SiC (zinc blende): setting the minimum direct gap by varying the biaxial strain in the (110) plane

For SiC (zinc blende), the biaxial strain in the (110) plane is sought at which the minimum direct gap comes to 4.5 eV (within 0.1 eV). Calculations with PBEsol in ABINIT were used for this. Calculations can be carried out at 0, +1.5, +3 and +4.5 % only.

A first calculation was made at +4.5 %, giving 3.8 eV. The first run was made at an extreme of the available settings, and its result was too low. Only settings on one side therefore remain, so +3 % was tried next. This gave 4.0 eV. From a straight line through the two most recent results, the target should be met near -0.7 %. The run was made at 0 %, the nearest possible setting, giving 4.5 eV. With this, the tolerance is satisfied and the search was stopped.